## Finding the biaxial strain in the (001) plane at which Cu3Ag3Sn2 (Pm) has the desired mean nearest-neighbour distance

Calculations with PET-OMAD-S, run in UPET, are used to find the biaxial strain in the (001) plane that gives Cu3Ag3Sn2 (Pm) a mean nearest-neighbour distance of 2.6925 Å within 0.0020 Å. Runs may be made at -3, -2, -1 and 0 %. No other settings are possible.

A first run is made at 0 %. It gives 2.7248 Å. It is known that stretching a crystal usually moves its atoms apart. With the current value too high, this points to -1 % as the next setting, which gives 2.7121 Å.

A straight line through the last two runs reaches the target at about -2.5 %. The nearest setting available is -3 %, which gives 2.6917 Å. This agrees with the target of 2.6925 Å within the tolerance. The search stops.